The task is to find the biaxial strain in the (111) plane at which the volume per atom of CaS (rock salt) reaches 22.741 Å³, within 0.050 Å³. Calculations with PBEsol in Quantum ESPRESSO answer this. Calculations are available only at -1.6, -0.8, 0, +0.8 and +1.6 %.

A first calculation at +0.8 % yields 22.552 Å³. A result that is too low calls for a change of setting. The change is chosen because stretching a crystal usually gives it more volume. +1.6 % is taken next. It yields 22.775 Å³. This is within the tolerance. The search ends here.